This report tracks a search among 11 crystals that contain carbon for a minimum direct gap of 0.830 eV within 0.090 eV, using LDA in FLEUR MaX-R8.1, one candidate per run. The crystal structures were relaxed beforehand with r2SCAN.

The candidates and their known mean atomic masses are listed below.

\begin{tabular}{lrr}
\hline
candidate & structure & mean atomic mass (u) \\
\hline
Lu2H2C & I-4m2 & 72.8 \\
GeC & wurtzite & 42.3 \\
ZrSiC2 & P6\_3mc & 35.8 \\
Sc2H2C & I-4m2 & 20.8 \\
SnC & P6\_3mc & 65.4 \\
HfSiC2 & R3m & 57.6 \\
Si7SnC8 & F-43m & 25.7 \\
Si7PbC8 & F-43m & 31.2 \\
SiC & P6\_3mc & 20.0 \\
In2H2C & I-4m2 & 48.7 \\
GeC & P6\_3mc & 42.3 \\
\hline
\end{tabular}

In earlier results for crystals that contain carbon, the minimum direct gap is mostly smaller where the mean atomic mass is higher. This is used to pick candidates.

The first calculation, for Si7SnC8, gives 1.421 eV. The result is above the target, so the next candidate has a higher mean atomic mass. ZrSiC2, at 35.8 u, gives 0.828 eV. This is the crystal that was looked for, and the search ends.